A target minimum direct gap among crystals that contain niobium

The search here runs through 9 crystals that contain niobium, looking for a minimum direct gap of 1.664 eV within 0.090 eV. Each candidate is calculated in turn with RPBE, using Quantum ESPRESSO. The structures themselves come from an earlier relaxation with PBEsol.

For every candidate, the mean atomic mass is known in advance, as follows.

```
candidate           mean atomic mass (u)
NbInC2 (P6_3mc)                     57.9
Li2TaNbO6 (R-3)                     38.4
LiNbO3 (Pna2_1)                     29.6
Li2TaNbO6 (R3)                      38.4
NbNO (P2_1/c)                       41.0
NbCu3Se4 (P-43m)                    74.9
Sr2ScNbO6 (P4/mmm)                  40.9
NbGaC2 (P6_3mc)                     46.7
Li2NbBiO6 (R3)                      41.2
```

For crystals that contain niobium, earlier calculations suggest that the minimum direct gap is mostly smaller when the mean atomic mass is higher. The choice of candidates follows that trend.

The first candidate is NbGaC2, and its minimum direct gap comes out as 1.020 eV.

Since the value is below the target, Li2TaNbO6 (R3) follows, its mean atomic mass of 38.4 u being lower. It returns 3.641 eV.

By a linear estimate from the last two results, the target lies near a mean atomic mass of 44.7 u. The closest remaining candidate is Li2NbBiO6, at 41.2 u, which yields 1.714 eV.

This is the crystal the search was looking for, found after three runs.